At what pressure does the lattice parameter c of CoRuSi4 (P4/mmm) reach 5.864 Å, to within 0.005 Å? This is answered with a series of PBE calculations in VASP. Only the settings 0, 4, 8, 12 and 16 GPa are available for runs in this workflow.

We start at 0 GPa, which gives 5.964 Å. Because pressure usually shortens the lattice parameters and the current value is too high, the workflow selects 8 GPa as the next setting. It returns 5.912 Å. A straight line through the last two runs reaches the target at about 15.4 GPa. The nearest available setting is 16 GPa, which gives 5.865 Å. That is within the tolerance of the target value, and no further runs are needed.

The following table records each of the runs in turn, from first to last.

| pressure (GPa) | c (Å) |
|---|---|
| 0 | 5.964 |
| 8 | 5.912 |
| 16 | 5.865 |